Screening of crystals that contain rubidium for a target volume per atom

The question addressed is which of 15 crystals that contain rubidium has a volume per atom of 38.02 Å³, within 0.90 Å³. The volume per atom is calculated one candidate at a time with PET-OMat-S in UPET 0.3.1. The mean atomic mass of each candidate is already known and is listed below.

| candidate | mean atomic mass (u) |
|---|---|
| Rb4MoSe4 (P-43m) | 84 |
| Rb3Bi (P6_3/mmc) | 116 |
| Rb4MoS4 (P-43m) | 63 |
| RbKLu2S4 (C2/m) | 75 |
| RbTaBr3 (P6_3/mmc) | 101 |
| RbHgBr3 (cubic perovskite) | 105 |
| Rb4AgCl5 (Immm) | 63 |
| RbMgF3 (P6_3/mmc) | 33 |
| Rb3SbBr6 (Fm-3m) | 86 |
| RbKDy2S4 (C2/m) | 72 |
| Rb2SnBr3Cl3 (Fmm2) | 71 |
| RbKSn2I6 (P4/mmm) | 112 |
| CsRbPtCl6 (F-43m) | 70 |
| CsRbNi2Cl6 (P-6m2) | 55 |
| CsRb3CuIrC4 (P3m1) | 69 |

The selection is guided by a trend seen in earlier results for crystals that contain rubidium: where the mean atomic mass is higher, the volume per atom is mostly larger as well. A first calculation was made for Rb3Bi, giving 53.96 Å³. That is too high, so the next candidate should have a lower mean atomic mass: Rb4MoSe4, with a mean atomic mass of 84 u. It gives 38.34 Å³. The result matches the target, 38.02 Å³, and this crystal is accepted. The search is completed after two runs.